The task is to find, among 15 films that contain aluminium, one whose ionisation energy equals 5.414 eV to within 0.050 eV. Candidates are calculated one after another with PBE+D3(BJ), using GPAW 26.7.0. The geometries were not optimised in these calculations but taken from an earlier relaxation with PBEsol. Previous calculations have established the band gap of all the candidates, which are summarised in the table below.

```
candidate          crystal structure    film  band gap (eV)
GaAlAs2(11-20)                   R3m  10.0 Å          0.745
AlIn2P3(010)                    Imm2  12.2 Å          1.339
AlInP2(11-20)                    R3m   4.0 Å          2.071
AlIn4Sb3As2(010)                  Cm   6.7 Å          0.259
Al3GaP4(010)                      Cm   3.9 Å          2.163
AlGa2N3(010)                    Imm2  18.9 Å          2.227
AlGaSbP(11-20)                  P3m1   4.1 Å          1.596
AlGaInSb3(010)                  Imm2   4.4 Å          0.860
Al3GaO6(11-20)                   R-3   7.3 Å          3.004
AlGa2Sb3(100)                   Imm2   8.7 Å          0.643
AlIn2SbAs2(11-20)               P3m1   8.7 Å          0.991
AlGaInP3(010)                   Imm2   9.9 Å          0.937
AlGa4InAs2P4(010)                 Cm  17.8 Å          0.823
AlInAsP(11-20)                   R3m   4.1 Å          1.947
Li3AlGa2O6(010)                 C2/m   8.6 Å          2.697
```

For films that contain aluminium, earlier work suggests a general tendency: where the band gap is larger, the ionisation energy is mostly higher as well. The search makes use of this.

For GaAlAs2(11-20), the first crystal examined, the result is 5.119 eV. Since the value is too low, the next candidate should have a larger band gap. AlIn2SbAs2(11-20), with 0.991 eV, gives 4.909 eV. The result for AlIn2SbAs2(11-20) moved away from the target, against the rule of thumb, so the band gap is evidently not all that counts. The search continues. With the value below the target, AlGaSbP(11-20) is chosen for its larger band gap of 1.596 eV. Its result is 5.442 eV. This crystal fulfils the requirement, and no further candidates need to be examined.